I search for the biaxial strain in the (001) plane that brings the volume per atom of Na6ICl5 (Cmmm) to 24.43 Å³ ± 0.03 Å³, calculating with PET-MAD-S 1.6 in UPET. Available settings: 0, +0.5, +1 and +1.5 %. Calculations at other settings are not possible.

The first run, at 0 %, gives 24.06 Å³. So far the result is too low. Because stretching a crystal usually gives it more volume, the next run used +1 %. It gives 24.44 Å³. With 24.44 Å³ at +1 %, the target of 24.43 Å³ is met, using two runs in all.